We want to know at which strain along [001] under uniaxial stress the volume per atom of Ca2Br3Cl (Pm) comes to 30.83 Å³, allowing 0.01 Å³ either way. PBEsol calculations in GPAW will tell us. In this exercise, calculations are limited to -1.2, 0, +1.2 and +2.4 %.

Our first run is at 0 %. The result is 30.78 Å³. The current value is too low. We know that stretching a crystal usually gives it more volume. That points to +1.2 % as the next setting, and it gives 30.83 Å³. This lies within the tolerance of the target, so no further runs are needed.